The task is to find the thickness of a film with (001) faces at which the mean nearest-neighbour distance of Rh (fcc) reaches 2.583 Å, within 0.004 Å. PET-MAD-S 1.6 calculations in UPET 0.3.1 provide the answer. We can run calculations only at 3.8, 9.5, 15.2 and 20.9 Å.

Starting at 15.2 Å, the result is 2.656 Å. That lies above the target. One run cannot show which way to move, so the next run goes to 20.9 Å and gives 2.665 Å. That moves away from the target, so we switch to 9.5 Å on the other side and get 2.636 Å. We need to go further in the same direction and run 3.8 Å, which returns 2.581 Å. That result meets the tolerance, and the search ends after four runs.